The task is to find a crystal with a band gap of 0.5 eV, within 0.1 eV. There are 15 crystals that contain tin to choose from. We calculate them one by one with PBE+D3(BJ) in GPAW. Before these calculations, all structures had been relaxed with PBE. We start from the mean atomic mass, which is known for all candidates:

```
candidate              mean atomic mass (u)
SnSb7 (R3m)                          121.38
Na2In3Sn3 (Pmmm)                      93.32
SnO2 (I4/m)                           50.24
Cd4SiGeSn2O12 (R-3)                   48.99
Sn2CO6 (C222)                         38.38
MgCuSn (half-Heusler)                 68.85
SrSn2PbO6 (I-42m)                     62.82
CdSnO3 (Pnma)                         55.82
Sn3As4 (Fd-3m)                        93.69
Cs2SnI3Br3 (Fmm2)                    111.66
Mg2CuAuSn2 (P-4m2)                    91.09
K2SnCl6 (Fm-3m)                       45.51
Si2GeSnO8 (P1)                        31.29
GeSnO4 (P2_1/c)                       42.56
ZnSnO3 (R-3)                          46.42
```

Among crystals that contain tin, a higher mean atomic mass mostly goes with a smaller band gap. Earlier results show this. It guides our choice.

Our first choice is GeSnO4. The calculated band gap is 0.7 eV. The result is too high. A crystal with a higher mean atomic mass should help. We choose Cd4SiGeSn2O12, at 48.99 u, and get 0.8 eV. The rule of thumb did not work for Cd4SiGeSn2O12. Its result lies further from the target. The mean atomic mass is only part of the story. We go on. Since the result is above the target, CdSnO3 is chosen next for its higher mean atomic mass of 55.82 u. Its result is 0.6 eV. This is the crystal we want. It took three runs to find it.